Target for this search: an effective hole mass of 1.48 mₑ, within 0.05 mₑ, among 15 crystals of four elements. The candidates are calculated one by one with r2SCAN in the unnamed plane-wave code. From previous calculations, the following values of the minimum direct gap are known for the candidates.

```
candidate	minimum direct gap (eV)
GaInHgTe4 (I-4)	1.048
AlGaBP3 (P3m1)	1.367
ZnPbTeSe (P3m1)	1.427
GaB2SbP2 (P3m1)	0.637
KScTi2O6 (Amm2)	3.486
KScZr2O6 (P4/mmm)	2.355
YScAl2O6 (I-42m)	3.476
RbKSn2O3 (R-3m)	1.411
Cd6Te3Se2S (P3m1)	0.574
MgZn2Ge3O6 (P3m1)	0.617
SrCdSn2P4 (I-4)	0.634
CsRbPb2Br6 (Pmn2_1)	3.360
ZnCd5SeS5 (P31m)	1.575
CaHfAl2O6 (R32)	4.562
Al3AuAs2Se2 (P-4m2)	1.037
```

The choice is guided by a trend seen in earlier results for crystals of four elements: where the minimum direct gap is larger, the effective hole mass is mostly larger as well.

For KScTi2O6, the first candidate, the calculation gave 1.61 mₑ. As the value is too high, the search moved to a smaller minimum direct gap, choosing CsRbPb2Br6 (3.360 eV). The calculation gave 1.51 mₑ. The result matches the target of 1.48 mₑ, so this is the crystal that was looked for. The search took two runs.